**Band gap across crystals of four elements**

The question is which of 10 crystals of four elements has a band gap of 0.9 eV, within 0.1 eV. I calculated the band gap for one candidate at a time, with PBE in ABINIT 10.8.3. Before these calculations, the structures were relaxed with PBEsol.

Each candidate's mean atomic mass is already available. I list them below.

| candidate | structure | mean atomic mass (u) |
|---|---|---|
| NaLiBi2O6 | R3 | 54 |
| Ba2TaInO6 | P4/mmm | 67 |
| BaZr2PbO6 | Amm2 | 62 |
| YSc2InN4 | C2/m | 44 |
| ScTaV2Re2 | Imm2 | 117 |
| Zr2Hf2C3N | R-3m | 74 |
| YScAl2O6 | R3 | 28 |
| ScAlB2N4 | R3m | 19 |
| InBAsN | P3m1 | 54 |
| WMoSn2S8 | Pmm2 | 64 |

Among crystals of four elements, a higher mean atomic mass mostly goes with a smaller band gap. That is what earlier results show. It guided my choice here.

1. InBAsN came first. Its band gap is 0.0 eV.
2. This falls short. YSc2InN4 has a lower mean atomic mass, 44 u, so I tried it next. It gives 0.9 eV.

That settles it, after two runs in total.